Here the question is which of 11 crystals of space group R3m gives a net spin moment per atom of 1.243 μB. A deviation of 0.030 μB is allowed. The net spin moment per atom is calculated candidate by candidate, using PBEsol in GPAW 26.7.0. The table below shows the volume per atom for each candidate. These values come from earlier calculations.

| candidate | volume per atom (Å³) |
|---|---|
| MnHgTe2 | 32.09 |
| V2CoNiSi2 | 13.13 |
| MnInH3 | 8.00 |
| V2Mn3Ga2Co | 11.73 |
| LiFe6SiGe3 | 12.14 |
| MnInCl3 | 24.51 |
| CrCdTe2 | 31.15 |
| TiCrCN | 8.99 |
| CdCoTe2 | 27.50 |
| CdCoSe2 | 22.79 |
| Co3Sn2SeS | 15.49 |

Earlier results for crystals of space group R3m show a trend. Those with a larger volume per atom mostly have a larger net spin moment per atom. This guides the choice. V2Mn3Ga2Co is calculated first. The result is 0.233 μB. The result is below the target. A crystal with a larger volume per atom is needed. MnHgTe2 has a volume per atom of 32.09 Å³, and it gives 1.235 μB. This crystal meets the target of 1.243 μB. The search is complete.